Which of 12 crystals that contain sodium has a formation energy of −1.490 eV/atom within 0.040 eV/atom? To answer this, candidates were calculated one after another using mBEEF as implemented in VASP 6.6.1.

The table below gives the volume per atom of each candidate, taken from earlier calculations.

```
candidate              volume per atom (Å³)
BaNa2SiTe4 (I-42m)                     36.0
NaLi2Sb (Heusler)                      18.8
Na4InBH8Cl2O8 (P-4m2)                  11.6
NaLi2P (Heusler)                       14.6
BaNa2SiS4 (I-42m)                      24.9
Na2BH4ClO4 (P4/nmm)                    10.4
Na5Li3 (Im-3m)                         29.6
NaGaSnS4 (I-4)                         26.6
Na2InH4ClO4 (P4/nmm)                   13.2
NaLi2As (Heusler)                      15.9
KNaNb2O6 (R3m)                         12.9
NaLiIr2O6 (R3)                         10.2
```

Earlier results for crystals that contain sodium show that those with a larger volume per atom mostly have a higher formation energy, and this trend was used to guide the choice of candidates. The first candidate is NaLi2Sb, for which the formation energy comes out at −0.656 eV/atom. This is too high, so a crystal with a smaller volume per atom was chosen next: Na2BH4ClO4, with a volume per atom of 10.4 Å³. It gives −1.739 eV/atom. From the last two results, a linear estimate gives a volume per atom of approximately 12.3 Å³. Among the candidates not yet calculated, KNaNb2O6 (12.9 Å³) is nearest, and its value is −2.771 eV/atom. Contrary to the expected trend, KNaNb2O6 moves the result away from the target, so the volume per atom cannot be the sole guide. As the result falls short of the target, we turned to NaLi2As, whose volume per atom is larger (15.9 Å³). The calculated value is −0.709 eV/atom. The last two results, connected by a straight line, point to a volume per atom of around 14.8 Å³. Of those remaining, NaLi2P lies nearest at 14.6 Å³ and yields −0.685 eV/atom. For NaLi2P, the value departs from the target instead of approaching it. The volume per atom alone therefore does not account for the trend. As the result exceeds the target, we turned to Na2InH4ClO4, whose volume per atom is smaller (13.2 Å³). The calculated value is −1.485 eV/atom. The search thus ends with this crystal, whose value agrees with the target of −1.490 eV/atom within the tolerance.